Using PBEsol in the unnamed plane-wave code, we search for the biaxial strain in the (100) plane at which the volume per atom of ZrHf2TiO8 (I-4) equals 10.46 Å³ within 0.03 Å³. Calculations can be run at -2.4, -1.2, 0, +1.2 and +2.4 % and at no other settings.

The first result, at 0 %, is 10.82 Å³.

It is known that stretching a crystal usually gives it more volume. With the value too high, the next setting is -2.4 %, and it gives 10.47 Å³.

That lies within tolerance of the target of 10.46 Å³. The search ends after two runs.